### Screening crystals of space group Imma for a target mean nearest-neighbour distance

The question is which of 9 crystals of space group Imma has a mean nearest-neighbour distance of 2.76 Å, within 0.04 Å. I calculate the mean nearest-neighbour distance with SevenNet-l3i5 in SevenNet, one candidate at a time. The mean atomic mass is already known for every candidate and is listed below.

| candidate | mean atomic mass (u) |
|---|---|
| RbTeSeO6 | 43.11 |
| WMoN | 97.93 |
| Sn4Se3S | 92.98 |
| Sn3PbSeS3 | 92.31 |
| Al2CuS2O2 | 30.52 |
| TiSnS4 | 49.14 |
| SrSnO3 | 50.87 |
| BaSrCl2F2 | 55.64 |
| SrAg2 | 101.12 |

Earlier results for crystals of space group Imma show that those with a higher mean atomic mass mostly have a larger mean nearest-neighbour distance. I used this to guide the choice.

The first calculation, for Sn4Se3S, gives a mean nearest-neighbour distance of 2.96 Å.

Since the result is above the target, I picked a crystal with a lower mean atomic mass: Sn3PbSeS3, at 92.31 u. It gives 2.95 Å.

The value lies above the target, which points to a lower mean atomic mass. The next candidate is BaSrCl2F2, with 55.64 u, and it yields 2.77 Å.

That is within tolerance of the target, so this is the crystal the search was for.